To find the biaxial strain in the (0001) plane for which the density of Ru (hcp) equals 12.81 g/cm³ within 0.03 g/cm³, we run a series of r2SCAN calculations in the unnamed plane-wave code. The choice is restricted to the settings -3, -2, -1 and 0 %, since runs are possible at these values only.

We start at 0 %, which gives 12.44 g/cm³. It is well established that stretching a crystal usually lowers its density. With the current value too low, the sensible next choice is -2 %, and it yields 12.81 g/cm³. Since this lies within the tolerance, no further runs are needed.